## Searching crystals of space group R3m for a target band gap

Among 8 crystals of space group R3m, we seek one whose band gap is 0.414 eV within 0.090 eV, calculating candidates one by one with PBEsol in GPAW. For each candidate, the formation energy is known from earlier calculations and appears in the following table.

| candidate | formation energy (eV/atom) |
|---|---|
| MgZr2PbO6 | −2.691 |
| ScFeO3 | −2.051 |
| AlAgAu | −0.170 |
| MgSnSeS | −0.850 |
| TaWN | −0.541 |
| BiTe3 | 0.035 |
| GePbTeSe | −0.291 |
| CaTiO3 | −3.170 |

Within crystals of space group R3m, those with a higher formation energy have mostly shown a smaller band gap in earlier results, and the selection follows this rule.

The search opens with TaWN, at 0.000 eV.

The value is too low, which points to a lower formation energy. The next candidate, MgSnSeS at −0.850 eV/atom, gives 0.358 eV.

This is the crystal that matches 0.414 eV, found after two runs.